This section searches 13 crystals that contain gallium for a longitudinal speed of sound of 2.82 km/s, with a tolerance of 0.10 km/s. The calculations use CHGNet 0.3.0 in the chgnet package and proceed candidate by candidate. For each candidate, the mean atomic mass is known in advance, as listed below.

| candidate | mean atomic mass (u) |
|---|---|
| NbGaSe2O2 (Cmmm) | 58.8 |
| GaInAs2 (P3m1) | 83.6 |
| GaAlAs2 (P-4m2) | 61.6 |
| GaNi3 (Cu3Au type) | 61.5 |
| Ga4As3N (P-43m) | 64.7 |
| GaAs (rock salt) | 72.3 |
| GaP (wurtzite) | 50.3 |
| Sr2VGaO6 (Fm-3m) | 39.2 |
| VGaO4 (Cmmm) | 30.8 |
| Ga2SbAs (P-4m2) | 84.0 |
| GaSb (zinc blende) | 95.7 |
| CsGaTc2O6 (P4/mmm) | 49.3 |
| Ga2Au (antifluorite) | 112.1 |

Among crystals that contain gallium, a higher mean atomic mass has in earlier results mostly gone together with a lower longitudinal speed of sound. The search draws on this tendency.

For GaAlAs2, the first candidate, the calculation yields 3.90 km/s. The result exceeds the target. We therefore turn to GaInAs2, whose mean atomic mass of 83.6 u is higher. Its value is 2.97 km/s. Through the two latest results we draw a straight line, which meets the target near a mean atomic mass of 87.1 u. We take Ga2SbAs, with 84.0 u, and obtain 3.11 km/s. With Ga2SbAs, the search moves away from the target. The mean atomic mass clearly does not account for everything. We proceed nonetheless. The next candidate, GaSb, has a higher mean atomic mass of 95.7 u, since the last result was too high. It gives 2.85 km/s. The result falls within the tolerance around the target. This crystal is therefore the one looked for, found after four runs.